Among 14 crystals of three elements, which one has a transverse speed of sound of 5.09 km/s, to within 0.20 km/s? Each candidate is calculated in turn with PBEsol, using VASP. The table below lists the mean nearest-neighbour distance of every candidate, taken from earlier calculations.

| candidate | structure | mean nearest-neighbour distance (Å) |
|---|---|---|
| Zn2Ni6C | Fm-3m | 2.01 |
| ZnSiAs2 | I-42d | 2.39 |
| PtWMo2 | P4/mmm | 2.77 |
| Ti2MoB6 | R-3m | 1.95 |
| TiMoN | I4_1md | 2.04 |
| LiLuF4 | P2/c | 1.96 |
| CuInS2 | I-42d | 2.33 |
| Cs3KBr4 | Pm-3m | 3.54 |
| Ca2TeS | P4/mmm | 3.00 |
| HfTi4N5 | Immm | 2.11 |
| KBrF4 | I4/mcm | 2.05 |
| AlAgTe2 | P-4m2 | 2.67 |
| Mg3SbAs | Cmme | 2.71 |
| ScPO4 | Cmmm | 1.76 |

Earlier results for crystals of three elements show that those with a larger mean nearest-neighbour distance mostly have a lower transverse speed of sound, and we use this to guide the choice.

Our first candidate, ScPO4, gives 5.59 km/s.

The result is above the target, so we move to a crystal with a larger mean nearest-neighbour distance. We choose Ti2MoB6 (1.95 Å), which gives 6.66 km/s.

Against expectation, the result for Ti2MoB6 is further from the target. This shows that the mean nearest-neighbour distance alone does not determine the outcome. We continue the search. To bring the value down, we pick a crystal with a larger mean nearest-neighbour distance: ZnSiAs2, at 2.39 Å. This gives 3.06 km/s.

A straight line through the last two results puts the target at a mean nearest-neighbour distance of about 2.14 Å. Of the remaining candidates, HfTi4N5 comes nearest (2.11 Å), and it gives 5.03 km/s.

That is within the tolerance, so the search ends here after four runs.